The aim is to find, among 12 crystals of space group Imm2 that contain oxygen, one whose density is 8.876 g/cm³ within 0.200 g/cm³. Candidates are done one at a time, with r2SCAN in VASP.

Known beforehand is the mean atomic mass of every candidate:

| candidate | mean atomic mass (u) |
|---|---|
| Be8S7O | 19.53 |
| TiWSi2O8 | 34.66 |
| NaTi2O4 | 26.10 |
| CsRbAl2As2O7 | 41.09 |
| SrCaNb2O6 | 40.95 |
| BaSrPb2O6 | 73.53 |
| LaScAl2O6 | 33.38 |
| ZrHfPb2O6 | 78.01 |
| ZrNbSnPbO6 | 60.60 |
| Al4Ag3AuO8 | 47.28 |
| YScAl2O6 | 28.38 |
| CdWPb2O6 | 80.66 |

Earlier results for crystals of space group Imm2 that contain oxygen show that a higher mean atomic mass mostly goes with a higher density. This guides the choice among the candidates.

The first candidate is YScAl2O6. Its density comes out at 4.805 g/cm³. Since this falls short of the target, the search moves to a higher mean atomic mass. BaSrPb2O6 has 73.53 u and gives 7.929 g/cm³. This is below the target. A candidate with a higher mean atomic mass is needed, and CdWPb2O6 (80.66 u) is chosen. It gives 8.950 g/cm³. This crystal is the one sought. No further candidates need checking.